**Selection of crystals that contain hafnium by longitudinal speed of sound**

The question was which of 13 crystals that contain hafnium had a longitudinal speed of sound of 6.48 km/s, within 0.08 km/s. The longitudinal speed of sound was calculated for one candidate at a time with SevenNet-0+D3(BJ) in SevenNet 0.13.0.

The following table lists the volume per atom of every candidate, as obtained in earlier calculations.

```
candidate     structure  volume per atom (Å³)
Hf5SiN8           F-43m                12.195
HfSiN2O              Cc                15.137
Mg2HfGeO6            R3                10.659
HfSnPb2O6          C2/m                13.803
Sr2HfSnO6          C2/m                13.593
Zr2HfSiO8          Immm                11.620
Zr2HfSiO8          C2/m                11.589
Mg4Hf2SiSnN8         P1                13.020
Hf2TiSnO8          Immm                12.026
HfGeO4             C2/m                12.891
MgHf2ZnO6            R3                11.545
BaHfSO2          P4/mmm                17.902
HfSiGe2O8          C2/m                 9.801
```

For crystals that contain hafnium, earlier results indicated that the longitudinal speed of sound was mostly lower where the volume per atom was larger. This rule guided the search.

1. The calculation for HfGeO4, the starting candidate, gave 5.32 km/s.
2. To raise the value, HfSiGe2O8 was calculated next, its volume per atom being 9.801 Å³ and thus smaller. The result was 7.50 km/s.
3. A linear estimate from the last two results placed the target near a volume per atom of 11.247 Å³. The closest candidate left was MgHf2ZnO6, with 11.545 Å³, which gave 5.52 km/s.
4. Taking a linear estimate through the two latest results, the target corresponded to a volume per atom of about 10.699 Å³. Mg2HfGeO6 came nearest with 10.659 Å³ and gave 6.43 km/s.

With this result the crystal sought was found, and no further candidates were calculated.